# Selection of a crystal by effective hole mass from crystals of space group P-3m1

The task was to identify which of 11 crystals of space group P-3m1 has an effective hole mass of 0.917 mₑ within 0.020 mₑ. The effective hole mass was computed successively for individual candidates with r2SCAN in VASP 6.6.1. For each candidate, the band gap is already available from earlier calculations and is given in the table below.

| candidate | band gap (eV) |
|---|---|
| Zr2SN2 | 0.898 |
| Lu2SO2 | 3.545 |
| YSc2N3 | 0.373 |
| Ca3SeS2 | 2.575 |
| Sr3SeS2 | 2.719 |
| CaZn2P2 | 1.118 |
| Hf2SN2 | 1.190 |
| Ba3SeS2 | 2.451 |
| CaMg2Se3 | 2.882 |
| Li6NCl3 | 2.596 |
| Ca2MgTe3 | 2.079 |

Earlier results establish a tendency within crystals of space group P-3m1: those with a larger band gap mostly have a larger effective hole mass. The candidates were chosen with this in mind.

1. For YSc2N3, the first candidate, the calculation yields 0.359 mₑ.
2. Since the result is too low, Ca2MgTe3, whose band gap is larger at 2.079 eV, was calculated next, giving 0.374 mₑ.
3. As the result falls short of the target, we turned to a crystal with a larger band gap, namely Lu2SO2 (3.545 eV), which yields 0.915 mₑ.

The result lies within the tolerance, and this crystal is therefore the one sought.